Goal: a density of 3.324 g/cm³ for BN (zinc blende), within 0.010 g/cm³, set by share of B replaced by Al. All runs are PBE+D3(BJ) calculations in SIESTA. Runs are possible only at 0, 25, 50, 75 and 100 %.

At 100 %, the result is 3.244 g/cm³. The opening run at the end of the available range fell short of the target. With one side excluded, 50 % is tried next. It gives 3.382 g/cm³. From a straight line through the last two points, the target lies near 71 %. At 75 %, the nearest setting, the result is 3.318 g/cm³. That meets the target within the tolerance. The search stops here after three runs.

Below, the runs appear in the order in which they were made, with their results.

| share replaced (%) | density (g/cm³) |
|---|---|
| 100 | 3.244 |
| 50 | 3.382 |
| 75 | 3.318 |